Question: at which strain along [100] under uniaxial stress does the uniaxial stress of ZnCdW2O8 (P2) reach -1.90 GPa, within 0.20 GPa? Calculations with PBE in VASP 6.6.1 answer it. The only available settings are -1.6, -0.8, +0.8 and +1.6 %.

A first run at +1.6 % yields 1.98 GPa. The value so far is too high. Since more stretching needs more tensile stress, the next run uses +0.8 %, which gives 0.97 GPa.

From the last two runs, a straight line points to about -1.47 %. Running at the nearest setting, -1.6 %, gives -1.98 GPa. With this result inside the tolerance, the search is complete.